Using r2SCAN in VASP, we will search for the pressure at which the lattice parameter a of SiO2 (rutile) comes to 4.172 Å, allowing a deviation of 0.002 Å. Keep in mind that runs can only be done at the following settings: 0, 2, 4 and 8 GPa.

To begin, a run at 0 GPa yields 4.182 Å. So far the value is too high. Since pressure usually shortens the lattice parameters, the next setting should lie on the side this points to, so we try 4 GPa. It gives 4.161 Å. From the last two runs, a linear estimate puts the target at roughly 1.9 GPa. We take 2 GPa, the nearest available setting, and obtain 4.171 Å. Since this lies within the tolerance, no further runs are needed.